### Which of the crystals of space group P4/nmm that contain fluorine has the wanted linear thermal expansion coefficient at 300 K

Target: a linear thermal expansion coefficient at 300 K of 22.4 ×10⁻⁶/K, within 0.2 ×10⁻⁶/K. Candidates: 9 crystals of space group P4/nmm that contain fluorine. Each is calculated in turn with PBEsol in Quantum ESPRESSO 7.5. Each candidate's shear modulus is already known from earlier calculations, as listed below.

```
candidate  shear modulus (GPa)
CaClF                     29.7
SrIF                      13.8
BaAgSF                    28.1
BaBrF                     18.9
SrClF                     26.8
BaClF                     20.3
SrZnAsF                   33.7
CaZnAsF                   33.7
SrZnPF                    38.3
```

Earlier results for crystals of space group P4/nmm that contain fluorine show that those with a higher shear modulus mostly have a smaller linear thermal expansion coefficient at 300 K. This guides the choice of candidate. The first candidate is CaZnAsF, with a linear thermal expansion coefficient at 300 K of 17.1 ×10⁻⁶/K. Below the target. BaBrF has a lower shear modulus, 18.9 GPa, and gives 22.5 ×10⁻⁶/K. This crystal meets the target of 22.4 ×10⁻⁶/K, and the search ends after two runs.